### Choice of biaxial strain in the (10-10) plane for a target volume per atom of In2CuAuSn4 (P-3m1)

For In2CuAuSn4 (P-3m1), the biaxial strain in the (10-10) plane giving a volume per atom of 24.823 Å³ (within 0.030 Å³) is determined by r2SCAN calculations in VASP. Results can be obtained for -2.4, -1.6, -0.8 and 0 %, but not for intermediate or other settings.

The run at -1.6 % comes first and gives 24.646 Å³. Because stretching a crystal usually gives it more volume, a value that is too low points to the next setting, 0 %. It gives 25.008 Å³. The last two runs, joined by a straight line, point to about -0.82 %. The nearest setting, -0.8 %, gives 24.823 Å³. This lies within the tolerance, and the search is complete.